The aim here is to find the biaxial strain in the (0001) plane at which ScAlO3 (R3) has a volume per atom of 9.88 Å³, give or take 0.01 Å³, using calculations with PET-MAD-S 1.6+D3(BJ) in UPET 0.3.1. Any answer has to come from a short list, since runs are available at -1.5, -1, -0.5 and 0 % and nowhere in between.

At 0 %, the starting point, the result is 9.94 Å³.
Because stretching a crystal usually gives it more volume, a value that is too high points towards -1 %. Running that setting yields 9.82 Å³.
Drawing a straight line through the two most recent results puts the target near -0.50 %. We run at -0.5 %, the closest setting on offer, and get 9.88 Å³.
Close enough to the target of 9.88 Å³, that result ends the search.